Which of 11 crystals that contain oxygen has an elastic constant C44 of 15.6 GPa, within 3.0 GPa? The elastic constant C44 is calculated for one candidate at a time with PBEsol in VASP. Earlier calculations provide these values of the formation energy:

| candidate | formation energy (eV/atom) |
|---|---|
| Y2ScAlO6 (R3) | -3.4483 |
| NaO3F (P2_13) | -0.4835 |
| ZnWO4 (F-43m) | -1.9240 |
| TlCuO (P4_322) | -0.4361 |
| Sc2CdO4 (spinel) | -2.9235 |
| SrWO4 (I4_1/a) | -2.7076 |
| BeO (rock salt) | -2.4199 |
| CsCdP3O6 (R3) | -1.7792 |
| HfSO (P2_13) | -2.6686 |
| MgAl4PbO8 (F-43m) | -2.6453 |
| ZrSnPb2O6 (P4/mmm) | -2.0022 |

Earlier results for crystals that contain oxygen show that a higher formation energy mostly goes with a lower elastic constant C44. This guides the choice of candidates.

The first run is for MgAl4PbO8. Its elastic constant C44 is 49.4 GPa.

Too high. BeO is chosen next for its higher formation energy of -2.4199 eV/atom. The result is 302.4 GPa.

The result for BeO moved away from the target, against the rule of thumb. The formation energy is not all that counts. With the result too high, TlCuO is chosen next for its higher formation energy of -0.4361 eV/atom. It gives 4.1 GPa.

A linear estimate from the last two results gives a formation energy of about -0.5126 eV/atom. The closest remaining candidate is NaO3F, at -0.4835 eV/atom. The result is 14.4 GPa.

This crystal is the one sought. The search ends.